**Dependence of the lattice parameter b of Ge3SnSe2S2 (Pm) on share of Ge replaced by Pb**

The question is at which share of Ge replaced by Pb the lattice parameter b of Ge3SnSe2S2 (Pm) reaches 8.2392 Å, within 0.0300 Å. Calculations with PBEsol in GPAW 26.7.0 answer it. Calculations are available only at 0, 33.3, 66.7 and 100 %, so the answer must be chosen from these settings.

Starting at 33.3 % gives 8.1005 Å.

The result lies below the target, but one run cannot tell which way the setting should move. A run at 100 % gives 8.4216 Å.

A straight line through the last two runs reaches the target near 62 %. The nearest available setting, 66.7 %, gives 8.2341 Å.

The target of 8.2392 Å is thereby reached within the tolerance, after three runs in total.